For K2SnCl6 (Fm-3m), we are looking for the strain along [110] under uniaxial stress that gives a minimum direct gap of 2.318 eV within 0.004 eV. Each run is a PBEsol calculation in GPAW 26.7.0. Runs are only possible at -2.25, -1.5, -0.75 and 0 %.

The first run, at -1.5 %, gives 2.286 eV. This falls short of the target, and a single run gives no direction, so we added a run at 0 %. The result is 2.342 eV. The linear estimate from the two most recent runs is about -0.64 %, so we went to the nearest available setting, -0.75 %. That gives 2.316 eV. We are now within the tolerance of the target, so no further runs are needed. In total the search took three runs.

All runs from this round are collected below, oldest first.

\begin{tabular}{lr}
\hline
strain (\%) & minimum direct gap (eV) \\
\hline
-1.5 & 2.286 \\
0 & 2.342 \\
-0.75 & 2.316 \\
\hline
\end{tabular}